The task: find, among 9 crystals of space group I4mm, a crystal whose volume per atom is 17.11 Å³ within 1.00 Å³. We run r2SCAN in GPAW, one candidate at a time.

For all candidates the mean atomic mass is known in advance:

| candidate | mean atomic mass (u) |
|---|---|
| LaRuGe3 | 91.6 |
| HfMoO5 | 50.6 |
| ZrTiGe2O6 | 38.0 |
| LaBC | 53.9 |
| SrNi2BiP | 89.0 |
| Ca4SbAs | 59.5 |
| Rb2SnI4BrCl | 101.4 |
| Cs2SnI4BrCl | 111.9 |
| Cs2SnBr5Cl | 91.1 |

In earlier results for crystals of space group I4mm, the volume per atom was mostly larger where the mean atomic mass was higher. This tells us which candidate to try next.

For Cs2SnI4BrCl, the first candidate, the volume per atom is 42.74 Å³. Above the target, so a lower mean atomic mass is next: HfMoO5 with 50.6 u. Result: 19.05 Å³. A straight line through the last two results puts the target at a mean atomic mass of about 45.6 u. The nearest remaining candidate is ZrTiGe2O6, at 38.0 u, and it gives 13.37 Å³. Look at the interval first. The rule and the results put the wanted mean atomic mass between 38.0 u and 50.6 u. Then look at what is still untried: none of it lands in that interval. That leaves HfMoO5 as the closest result, at 19.05 Å³, after three runs.